For Ba3TiO5 (I4/mcm), we ask which biaxial strain in the (110) plane gives a strain normal to the plane of 0.4 %, with a tolerance of 0.1 %, and answer it with rigid-ion Morse runs in LAMMPS 22 Jul 2025. Runs can be performed at -1, -0.5, +0.5 and +1 %, but not at any intermediate setting.

Our first run is at +0.5 % and gives -0.4 %. Given that a crystal that is stretched in a plane usually gets thinner across it, we step from a result that is too low to -0.5 %. There we find 0.4 %. This matches the target of 0.4 % within the tolerance, so the search ends.